Searching crystals of space group R3m for a wanted longitudinal speed of sound

Here we search among 11 crystals of space group R3m for one with a longitudinal speed of sound of 4.0 km/s, within 0.2 km/s. Each candidate is calculated in turn with PET-OMat-S in UPET 0.3.1.

The table below gives the volume per atom for each candidate, as obtained in earlier calculations.

```
candidate   volume per atom (Å³)
Co2Cu2Ag                    12.7
ScAlGa2N4                    9.9
TiVMoC2                     11.2
VAlSiC                      12.0
ZnPtP2                      19.7
In8SbAs2P5                  28.4
CoNi2Pt2                    13.0
ZnSiCS                      14.2
AlIn2As2P5                  23.8
GaIn7Sb7As                  34.9
Ta2CoNiSi2                  15.0
```

For crystals of space group R3m, earlier results suggest that the longitudinal speed of sound is mostly lower where the volume per atom is larger. We let this guide the search.

1. The first candidate is CoNi2Pt2, and its longitudinal speed of sound comes out as 4.8 km/s.
2. To bring the result down, we choose Ta2CoNiSi2, whose volume per atom is larger at 15.0 Å³. The calculation gives 5.7 km/s.
3. The result for Ta2CoNiSi2 moved away from the target, against the rule of thumb, so the volume per atom is not all that counts. We carry on with the search. To bring the result down, we choose AlIn2As2P5, whose volume per atom is larger at 23.8 Å³. The calculation gives 4.6 km/s.
4. A straight line through the last two results puts the target at a volume per atom of about 28.6 Å³. Of the candidates left, In8SbAs2P5 comes nearest (28.4 Å³), and it gives 4.1 km/s.

This crystal meets the target of 4.0 km/s within the tolerance, which ends the search after four runs.